Using rigid-ion Morse in LAMMPS 22 Jul 2025, we searched for the biaxial strain in the (100) plane that brings the mean nearest-neighbour distance of Sr2ZrTiO6 (I4/m) to 2.138 Å, with a tolerance of 0.001 Å. The set of settings we were able to run comprises -0.75, 0, +0.75 and +1.5 % and nothing else.

We began at 0 % and obtained 2.124 Å. The value obtained so far was too low, and since stretching a crystal usually moves its atoms apart, the search moved to +0.75 %, which gave 2.130 Å.

The last two runs, joined by a straight line, point to about +1.75 %. At +1.5 %, the nearest setting we could use, the calculation gave 2.137 Å. That is close enough to the target of 2.138 Å, and no further runs were needed.